We search 11 crystals of space group P6_3/mmc for a Young's modulus of 78 GPa, with a tolerance of 4 GPa, calculating one candidate at a time with r2SCAN+rVV10 in VASP.

For each candidate the mean nearest-neighbour distance is known from earlier work, and the values are shown below.

| candidate | mean nearest-neighbour distance (Å) |
|---|---|
| Si | 2.35 |
| WS2 | 2.40 |
| YN | 2.32 |
| MoSe2 | 2.53 |
| WTe2 | 2.72 |
| WO2 | 2.04 |
| NaF | 2.21 |
| BP | 1.85 |
| MoS2 | 2.40 |
| WSe2 | 2.53 |
| MoTe2 | 2.72 |

For crystals of space group P6_3/mmc, previous calculations suggest that as the mean nearest-neighbour distance rises, the Young's modulus tends to fall. We choose the next candidate on that basis.

For WO2, the first candidate, the calculated Young's modulus is 175 GPa. The result is above the target, so we move to a crystal with a larger mean nearest-neighbour distance. We choose WTe2 (2.72 Å), which gives 77 GPa. This time the target is met: WTe2 gives 77 GPa. In total, two runs were needed.